We search 12 crystals that contain chromium for a maximum atomic spin moment of 3.010 μB, allowing 0.100 μB either way. One candidate at a time, the maximum atomic spin moment is calculated with LDA in CP2K. The atomic positions and cell shapes were relaxed in advance, using PBE.

Here are the values of density of states near the Fermi level for the candidates, known from earlier calculations.

```
candidate  structure  DOS within 0.2 eV of the Fermi level (states/eV per atom)
Ti2CrN3        P-3m1                                                       0.51
CrH2        fluorite                                                       0.61
CrAlCoSb        P2_1                                                       1.28
KLaCr2O6      P4/mmm                                                       0.51
TiCr3O6           R3                                                       0.42
CrAlCuSb        P2_1                                                       0.60
Cr3Se4          C2/m                                                       0.33
LaCrO3      P6_3/mmc                                                       0.66
CrTeC         Pmn2_1                                                       0.34
VCrO3            R32                                                       1.54
CrAs       NiAs type                                                       0.60
Cr2AsP         P-6m2                                                       0.67
```

Earlier results for crystals that contain chromium show that those with a higher density of states near the Fermi level mostly have a smaller maximum atomic spin moment. We use this to guide the choice among the candidates.

1. Our first calculation is for Cr3Se4, with a result of 3.724 μB.
2. Too high. The next candidate should have a higher density of states near the Fermi level, so we pick Ti2CrN3, with 0.51 states/eV per atom, and get 2.385 μB.
3. Joining the last two results with a straight line points to a density of states near the Fermi level of about 0.43 states/eV per atom. Among the remaining crystals, TiCr3O6 is closest with 0.42 states/eV per atom. It yields 2.950 μB.

So this crystal is the one we were searching for, and we can stop here.